The search described here concerns the share of S replaced by Se at which the lattice parameter b of ZrS2 (CdI2 type) attains 3.743 Å, allowing a deviation of 0.005 Å. It relies on calculations with PBE+D3(BJ), run in the unnamed code. The set of permitted settings comprises 0, 25, 50, 75 and 100 % and nothing beyond these.

The search begins at 0 %, where the result is 3.637 Å.

The search began at the edge of the range of settings, where the computed value proved too low. All remaining candidates lie on a single side, and among them 25 % is examined next, with a result of 3.662 Å.

The last step went in the right direction but not far enough. The next run is therefore made at 75 %, further along, and gives 3.715 Å.

Since the previous change was in the right direction but too small, the setting is advanced to 100 %, where the result is 3.742 Å.

With this result the target of 3.743 Å is met within the tolerance, and the search is complete.